Among 13 crystals of three elements, which one has a band gap close to 5.9 eV? We accept anything within 0.2 eV. Each run is a G0W0@PBE calculation in VASP 6.6.1. Before these calculations, the crystal structures had been relaxed. The method for that was PBEsol.

We do know the mean atomic mass of every candidate. The table lists it:

| candidate | structure | mean atomic mass (u) |
|---|---|---|
| NaGaH4 | P4_2/nmc | 16.1 |
| KSnAs | P6_3mc | 77.6 |
| Zn4Te3Se | P-4m2 | 90.4 |
| YGaN2 | R-3m | 46.7 |
| PbTiO3 | R3m | 60.6 |
| Al2AsP | P3m1 | 40.0 |
| TiPtSn | half-Heusler | 120.6 |
| ZrHf3O8 | P-4m2 | 62.9 |
| LiGaSe2 | P-4m2 | 58.7 |
| HfSnO4 | Pnc2 | 60.2 |
| BaTiO3 | Pm | 46.6 |
| CuBiO2 | P2_1/m | 76.1 |
| ZrCoSb | half-Heusler | 90.6 |

Among crystals of three elements, earlier results link the two properties. A higher mean atomic mass mostly comes with a smaller band gap. That guides the next choice.

1. We calculate LiGaSe2 first and get 2.5 eV.
2. That is too low. So we want a crystal whose mean atomic mass is lower. We take NaGaH4, with a mean atomic mass of 16.1 u. It gives 6.0 eV.

That result falls inside the tolerance. The search ends here with this crystal, after two runs.